The density of Al6Sb2As3P (Cm) should reach 3.83 g/cm³ within 0.02 g/cm³. The pressure is varied to find the point. Method: PET-OMAD-S, program: UPET 0.3.1. The available settings are 0, 2, 4 and 8 GPa. No others can be run.

At 8 GPa, the first calculation gives 4.17 g/cm³. Current value: too high. Since pressure raises the density, the search moves toward 4 GPa. The run at 4 GPa gives 3.98 g/cm³. Drawing a straight line through the two latest runs points to about 0.8 GPa. So the next run is at 0 GPa, which gives 3.76 g/cm³. By a straight line through the last two results, the target lies near 1.3 GPa. 2 GPa is the closest setting available. It yields 3.88 g/cm³. The target 3.83 g/cm³ lies between the results for 0 GPa and 2 GPa. These two are neighbours among the available settings. Both results are outside the tolerance. The closest is 2 GPa, at 3.88 g/cm³. Linear interpolation puts the target at about 1.2 GPa.